Share of Sb replaced by Bi as a control of the mean nearest-neighbour distance in Sb2S3 (C2/m)

We determine the share of Sb replaced by Bi at which the mean nearest-neighbour distance of Sb2S3 (C2/m) reaches 2.6055 Å, within 0.0060 Å, using r2SCAN+D3(BJ) calculations in VASP. Calculations are available only at 0, 25, 50, 75 and 100 %.

The calculation at 75 %, the starting point, gives 2.5749 Å.
This is below the target, and a single run does not show which way to move, so a second run is made at 100 %. It gives 2.6054 Å.
The result meets the target of 2.6055 Å within the tolerance, ending the search after two runs.